Search over biaxial strain in the (001) plane for the density of MnCoNiPt (Pmmm)

Goal: find the biaxial strain in the (001) plane at which the density of MnCoNiPt (Pmmm) reaches 12.47 g/cm³, within 0.03 g/cm³. Calculated with PBEsol in VASP 6.6.1. Settings are limited to -1.5, 0, +1.5 and +3 %. Other values cannot be run.

At -1.5 % the value is 13.07 g/cm³. +1.5 % is next, because stretching a crystal usually lowers its density and the value so far is too high. It gives 12.67 g/cm³. From a straight line through the last two results: about +3.0 %. Nearest setting, +3 %, gives 12.46 g/cm³. This meets the target of 12.47 g/cm³. Done after three runs.